The question is at which pressure the mean nearest-neighbour distance of BaZrAl2O6 (P2_1/m) comes to 1.870 Å, within 0.001 Å. It was answered by calculations with rev-vdW-DF2 using CP2K 2026.2. Only the values 0, 1.5, 3 and 6 GPa can be sampled in the calculations.

Initially, a value of 1.880 Å was obtained at 0 GPa.

Because pressure usually brings the atoms closer together, a value that is too high indicates on which side the next setting should lie. Accordingly, 3 GPa was tried, with a result of 1.870 Å. As this falls within the tolerance, no further settings were examined.